Which of 12 crystals of the Cu3Au type has a Fermi velocity of 2.98 ×10⁵ m/s, to within 0.30 ×10⁵ m/s? The Fermi velocity is calculated for one candidate after another with PBEsol in GPAW. Listed here is mean nearest-neighbour distance for the candidates, as found in earlier calculations.

```
candidate,mean nearest-neighbour distance (Å)
TiPd3,2.74
CdPt3,2.81
Ir3W,2.73
AlPt3,2.74
Co3Pt,2.56
LuAl3,2.94
CuSn3,3.17
CuAu3,2.83
GaIr3,2.71
V3Au,2.71
Ag3Au,2.87
InAg3,2.92
```

The choice of candidates draws on earlier results for crystals of the Cu3Au type, in which those with a larger mean nearest-neighbour distance mostly show a higher Fermi velocity.

The search begins with InAg3, which gives 12.48 ×10⁵ m/s. Since the result is above the target, GaIr3 is chosen next for its smaller mean nearest-neighbour distance of 2.71 Å. Its result is 3.03 ×10⁵ m/s. This crystal is the one that was looked for, and the search ends here.